## Determination of the pressure at which Ga2In4Sb3As3 (Amm2) attains a target lattice parameter b

It was to be determined at which pressure the lattice parameter b of Ga2In4Sb3As3 (Amm2) comes to 5.554 Å within 0.004 Å. Calculations were performed with VASP 6.6.1 at the PBEsol level. Only the settings 0, 1.5, 3, 4.5 and 6 GPa can be used for the runs.

The search was started at 0 GPa. The result was 5.580 Å.

So far the result is too high. It is known that pressure usually shortens the lattice parameters. Accordingly, 1.5 GPa is chosen as the next setting, and 5.555 Å is obtained. The target of 5.554 Å is thus met within the tolerance, and the search is ended after two runs.